### The strain along [1-100] under uniaxial stress at which W2Se3S (P3m1) reaches a chosen minimum direct gap

The task was to determine the strain along [1-100] under uniaxial stress that brings the minimum direct gap of W2Se3S (P3m1) to 1.375 eV within 0.006 eV. I used r2SCAN+D3(BJ) in the unnamed code for this. Only the settings -0.75, 0, +0.75 and +1.5 % can be run, and no values in between.

The first run, at 0 %, gave 1.331 eV. Since the value was too low and the direction was not yet known, I made a second run at -0.75 %, obtaining 1.371 eV. With this result the target is met within the tolerance, after two runs.